The aim is to find the biaxial strain in the (0001) plane that brings the in-plane stress of RbC8 (P6/mmm) to -19.01 GPa, to within 2.00 GPa. Calculations use PBE in ABINIT. The available settings are -3, -1.5, +1.5 and +3 %, and runs are limited to these.

The first run, at +3 %, gives 16.69 GPa. Next comes -1.5 %, chosen because more stretching needs more tensile stress and the value so far is too high. This run gives -9.61 GPa. From a straight line through the two latest results, the target should lie near -3.1 %. The closest setting, -3 %, gives -19.56 GPa. The target of -19.01 GPa is thus met within the tolerance after three runs.